Among 12 crystals of space group P-3m1, I searched for one whose transverse speed of sound is 3.902 km/s to within 0.080 km/s. Each candidate was calculated separately with MACE-MPA-0 in MACE 0.3.16.

I start from the mean nearest-neighbour distance of the candidates, which earlier calculations have already determined. The values are listed below.

| candidate | mean nearest-neighbour distance (Å) |
|---|---|
| GaIn2Cu3O6 | 1.9327 |
| LuScTi2O6 | 2.0359 |
| ZrNb2CN2 | 2.2457 |
| Ta3Nb3B4C2 | 2.2760 |
| Sn3SeS2 | 2.9488 |
| MgHfAl2O6 | 1.9091 |
| Ta3Nb3C2S4 | 2.3713 |
| Pb3SeS2 | 3.0326 |
| AuRhSn2 | 2.7297 |
| Ge3SeS2 | 2.7467 |
| CrW2MoN4 | 2.1378 |
| HfNbC2 | 2.3181 |

Earlier results for crystals of space group P-3m1 link the two properties: a larger mean nearest-neighbour distance mostly means a lower transverse speed of sound. I pick the candidate accordingly.

I began with Sn3SeS2, whose transverse speed of sound I calculated as 1.944 km/s.

Since the value falls short of the target, I took CrW2MoN4, whose mean nearest-neighbour distance is smaller at 2.1378 Å. The result was 3.895 km/s.

With this result inside the tolerance, I have found the crystal, after two runs.